The strain along [0001] under uniaxial stress needed for a target transverse strain in Ti (P6/mmm)

The question for this entry: at which strain along [0001] under uniaxial stress does the transverse strain of Ti (P6/mmm) reach 0.134 %, within 0.020 %? We answer it with HSE06 calculations in the unnamed plane-wave code. Runs are possible only at -1.5, -0.75, +0.75 and +1.5 %.

A first calculation at +0.75 % yields -0.107 %.

The current result is too low. It helps to recall that a crystal that is stretched in one direction usually shrinks across it. Following that, we moved to -1.5 %, with a result of 0.196 %.

Drawing a straight line through the last two points puts the target near -1.04 %. So we go to -0.75 %, which gives 0.098 %.

Between the neighbouring settings -1.5 % and -0.75 % the result passes through 0.134 %, but neither run lands within the tolerance. The nearest is -0.75 % with 0.098 %. A straight line between the two results puts the crossing at about -1.03 %. No setting is found.